**The pressure at which NaZn2 (P6/mmm) reaches a target density**

We want to find the pressure at which the density of NaZn2 (P6/mmm) reaches 6.000 g/cm³, within 0.070 g/cm³. We answer this with calculations using PBEsol in VASP 6.6.1. Only the following settings are possible for the runs: 0, 4, 8 and 16 GPa.

The first result, at 0 GPa, is 4.716 g/cm³. The result was too low, so the setting had to change. From physics, pressure raises the density. This points to 8 GPa, which gave 5.511 g/cm³. We draw a straight line through the last two results. It meets the target at about 12.9 GPa. So we run at 16 GPa, the closest available setting, and get 6.037 g/cm³. This is within the tolerance of the target, so the search ends.